## Searching among crystals that contain lead for a crystal with a chosen Debye temperature

Among 13 crystals that contain lead, one with a Debye temperature of 741.0 K within 10.0 K is sought. The calculations use PBEsol in the unnamed plane-wave code, one candidate at a time. Earlier calculations already provide volume per atom for all candidates, summarised in this table.

| candidate | structure | volume per atom (Å³) |
|---|---|---|
| Cs2PbO3 | Cmcm | 22.069 |
| Si4PbC5 | I-4m2 | 11.629 |
| CdPbSeS | P4/mmm | 24.178 |
| Rb2PbO2 | P2_12_12_1 | 24.553 |
| GePb2C | P3m1 | 24.503 |
| Ba2ZrPbO6 | Fm-3m | 15.064 |
| LiRePb2O6 | Fm-3m | 12.235 |
| SrPbO2 | P-3m1 | 16.867 |
| CsRb3Pb4Br12 | Pm | 35.176 |
| RhPb | NiAs type | 20.248 |
| MgPb3Te2Se2 | R3m | 28.875 |
| Pb2TeSe | Pmmm | 30.928 |
| IrPb | NiAs type | 20.710 |

Guiding the choice is a rule from earlier results for crystals that contain lead: as volume per atom rises, Debye temperature mostly falls.

The search begins with IrPb, which gives 214.5 K.

The value lies below the target. A candidate with a smaller volume per atom is needed. Si4PbC5, at 11.629 Å³, gives 741.1 K.

The search is complete after two runs, since this crystal meets the target.